Out of 12 crystals of space group P-3m1, I looked for one with a shear modulus of 82.95 GPa, within 5.00 GPa. Each candidate was calculated in turn using PET-MAD-S 1.6 in UPET. The table below lists the mean nearest-neighbour distance of each candidate, taken from earlier calculations.

| candidate | mean nearest-neighbour distance (Å) |
|---|---|
| K2AgBr3 | 3.11 |
| CdPb2S3 | 2.89 |
| TaNb2C3 | 2.24 |
| Re2MoO9 | 1.86 |
| BaCd2As2 | 2.86 |
| GaIn2AsP2 | 2.69 |
| Mg3Se2S | 2.68 |
| AgAuSn2 | 2.81 |
| HfNbP2 | 2.54 |
| AlCu2Ag | 2.60 |
| Hf3TaNb2C6 | 2.26 |
| KTiS2 | 2.65 |

Earlier results for crystals of space group P-3m1 show that those with a larger mean nearest-neighbour distance mostly have a lower shear modulus, and this was used to guide the choice of candidates. For the first candidate, Re2MoO9, the shear modulus is 118.27 GPa. The value is above the target, so the next candidate has a larger mean nearest-neighbour distance. This is TaNb2C3 (2.24 Å), which gives 129.97 GPa. This is further from the target than before, despite the mean nearest-neighbour distance of TaNb2C3, so the mean nearest-neighbour distance alone cannot guide the search. I carried on nonetheless. Since the result is too high, I moved to HfNbP2, whose mean nearest-neighbour distance is larger at 2.54 Å, and this gives 82.77 GPa. This is within the tolerance, so this crystal is the one that was being looked for.